### Tuning the strain normal to the plane of TaNbN (Cm) by biaxial strain in the (001) plane

The aim is to find the biaxial strain in the (001) plane at which the strain normal to the plane of TaNbN (Cm) reaches 1.350 %, within 0.100 %. This is determined by a series of PBEsol calculations in VASP 6.6.1. Within this study, a crystal can be evaluated at -1.6, -0.8, +0.8 and +1.6 % only.

The search begins at +0.8 %, where the result is -0.734 %. The result up to this point is too low. Given that a crystal that is stretched in a plane usually gets thinner across it, the setting -1.6 % is examined next. It gives 1.409 %. This is within the tolerance around the target, and no further runs are needed. The search required two runs in total.